Screening crystals of space group Cmm2 for a chosen shear modulus

Which of 12 crystals of space group Cmm2 has a shear modulus of 64.9 GPa, within 3.0 GPa? To answer this, the shear modulus was calculated one candidate at a time using SevenNet-0 in SevenNet. The table below gives the formation energy for each candidate, taken from earlier calculations.

| candidate | formation energy (eV/atom) |
|---|---|
| Co13Rh3 | 0.00 |
| TiIr2RuO8 | −1.39 |
| ZrTi2TaO8 | −3.06 |
| Zr3Hf2NbZn6 | −0.15 |
| Si5GeSn2 | 0.09 |
| Ga3InSb2As2 | −0.20 |
| TiTaW2 | −0.12 |
| ZnCd3Te2Se2 | −0.55 |
| SiGeSn2O8 | −1.85 |
| Ti2IrRuO8 | −1.94 |
| CuSn2O3 | −1.05 |
| HfTi2NbO8 | −3.03 |

The choice of candidates was guided by earlier results for crystals of space group Cmm2, which show that those with a higher formation energy mostly have a lower shear modulus.

Starting with ZrTi2TaO8, the shear modulus comes out as 79.6 GPa.

The result is too high, which points to a higher formation energy. The next candidate is therefore HfTi2NbO8, with a formation energy of −3.03 eV/atom, and it gives 80.4 GPa.

Contrary to the rule of thumb, the result for HfTi2NbO8 went away from the target, showing that the formation energy is not all that counts, and so the search carries on. Because the last result is too high, Ti2IrRuO8 was taken next, as its formation energy of −1.94 eV/atom is higher, and the calculation gives 65.0 GPa.

As this falls within the allowed deviation from 64.9 GPa, this crystal is the one that was sought, and the search stopped here.